### Screening films that contain oxygen for a set value of band gap

The goal is a crystal with a band gap of 2.7 eV, within 0.2 eV, from among 15 films that contain oxygen. Each candidate is computed separately using r2SCAN in the unnamed code.

Values of the mean nearest-neighbour distance from earlier calculations are given below for all candidates.

| candidate | crystal structure | film | mean nearest-neighbour distance (Å) |
|---|---|---|---|
| CoPdO2(10-10) | R-3m | 5.8 Å | 1.858 |
| Bi2SO2(001) | Pnnm | 9.5 Å | 2.278 |
| TaGaO4(010) | P2/c | 11.2 Å | 1.895 |
| Ba2FeBiO6(110) | Fm-3m | 8.7 Å | 2.092 |
| ZrO2(101) | P4_2/nmc | 14.7 Å | 2.067 |
| MgVO3(110) | Cmcm | 9.3 Å | 1.779 |
| SnPbO3(110) | Cmcm | 12.4 Å | 2.102 |
| HfSiO4(110) | I4_1/amd | 9.4 Å | 1.711 |
| BeO(101) | P4_2/mnm | 11.6 Å | 1.572 |
| ZrGeO4(100) | C2/m | 11.2 Å | 1.853 |
| Sr2CuO3(001) | Immm | 6.3 Å | 2.142 |
| LiSbO3(11-20) | R-3 | 7.8 Å | 1.947 |
| ZrTiO4(110) | C2/m | 11.0 Å | 1.881 |
| Cs2O(11-20) | R-3m | 4.1 Å | 2.641 |
| SiO2(10-10) | P3_121 | 5.7 Å | 1.579 |

For films that contain oxygen, earlier results indicate that the band gap is mostly smaller where the mean nearest-neighbour distance is larger. This serves as a guide.

Starting with Ba2FeBiO6(110), the result is 1.0 eV.

Since the value is too low, the search moves to a smaller mean nearest-neighbour distance. ZrGeO4(100), with 1.853 Å, gives 4.2 eV.

By a linear estimate from the last two results, the target corresponds to a mean nearest-neighbour distance near 1.965 Å. LiSbO3(11-20), with 1.947 Å, is the closest remaining candidate and gives 2.7 eV.

The target was 2.7 eV. This crystal meets it within the tolerance, so the search stops here.